**Formation energy of crystals that contain lead: search for a target value**

This section searches 14 crystals that contain lead for a formation energy of -0.61 eV/atom, within 0.10 eV/atom. Calculations are done individually with SevenNet, using SevenNet-0. Values of mean nearest-neighbour distance for each candidate, from earlier calculations, are listed below.

| candidate | structure | mean nearest-neighbour distance (Å) |
|---|---|---|
| Mg3PbF8 | Pm-3m | 2.25 |
| BaSn2PbO6 | Pmm2 | 2.21 |
| SrNb2PbO6 | P4/mmm | 2.20 |
| AuSi2Pb2 | Aea2 | 2.68 |
| Pb4Se3S | Pm-3m | 3.08 |
| Pb6Te5O | C2/m | 2.97 |
| ZrAl2PbO6 | P4/mmm | 2.00 |
| LiPbBO4 | I-4 | 1.65 |
| Li2PdPbO4 | I-4m2 | 2.21 |
| Ge5SnPb4 | I-4m2 | 2.77 |
| ZrTiSnPbO6 | Pmm2 | 2.03 |
| Y2Pb2O7 | Fd-3m | 2.28 |
| CdSi2PbO7 | C2 | 1.75 |
| TaPbSe2 | P-6m2 | 2.73 |

In earlier results for crystals that contain lead, mean nearest-neighbour distance and formation energy mostly increase together. Candidates are chosen accordingly. The search starts with BaSn2PbO6, which gives -1.82 eV/atom. The result falls short of the target. The next candidate has a larger mean nearest-neighbour distance: TaPbSe2 (2.73 Å), which gives -0.66 eV/atom. The result matches the target, which identifies this crystal as the one sought and ends the search.